Goal: find, among 13 crystals that contain indium, a crystal whose elastic constant C44 is within 3.00 GPa of 18.32 GPa. The elastic constant C44 of each candidate is calculated separately with PET-OMat-S in UPET 0.3.1.

For each candidate, the mean nearest-neighbour distance is known from earlier calculations:

```
candidate      structure  mean nearest-neighbour distance (Å)
In7Mo              Im-3m                               3.1550
ZrInCuBi          P4/nmm                               2.9071
Cr4GaIn           P4/nmm                               2.5112
AlIn3N4            P-43m                               2.0258
Al4GaInAs6          P3m1                               2.4933
AlIn2N3             P3m1                               2.0352
Sc5Al2InN8         I-4m2                               2.0125
In3Ni6Cu2Ag        P-6m2                               2.5428
AlIn3P4            P-43m                               2.4685
InFePd6           P4/mmm                               2.7483
YInP2               R-3m                               2.7911
InCuAu2           P4/mmm                               2.8829
InN          zinc blende                               2.1870
```

Among crystals that contain indium, a larger mean nearest-neighbour distance has mostly gone with a lower elastic constant C44 in earlier results, and the search uses this as a guide.

The first candidate is AlIn3P4, with an elastic constant C44 of 44.89 GPa.

The result exceeds the target. Moving to a larger mean nearest-neighbour distance, we take YInP2 (2.7911 Å), which gives 20.54 GPa.

This crystal fits the requirement within the tolerance, which completes the search after two runs.